The question is at which pressure the volume per atom of GaInTe2 (I222) reaches 28.870 Å³, within 0.100 Å³. Calculations with r2SCAN in the unnamed plane-wave code answer it. Runs are available only at 0, 0.5, 1 and 2 GPa.

The first setting is 0.5 GPa. It gives 30.410 Å³.

The last result was too high. The next setting was chosen on the side indicated by a known effect. That effect is that pressure lowers the volume per atom. With 2 GPa, the value is 28.872 Å³. The target of 28.870 Å³ is reached within the tolerance. The search ends here after two runs.